### The volume per atom of Cu2AgSn (R3m) as a function of pressure

I looked for the pressure at which Cu2AgSn (R3m) has a volume per atom of 14.8 Å³, allowing 0.1 Å³ either way, and used r2SCAN in VASP for every run. The available settings are 0, 2, 4 and 8 GPa. No runs are possible between or beyond these values.

The first run, at 0 GPa, gave 15.8 Å³. The current value is too high. Pressure lowers the volume per atom, so I chose 2 GPa as the next setting. It gave 15.5 Å³.

Following a straight line through the last two runs leads to about 6.7 GPa. The nearest available setting, 8 GPa, gave 14.8 Å³. Since this lies within the tolerance, no further runs were needed. The search took three runs in total.

The runs described above appear in the table below, earliest first.

| pressure (GPa) | volume per atom (Å³) |
|---|---|
| 0 | 15.8 |
| 2 | 15.5 |
| 8 | 14.8 |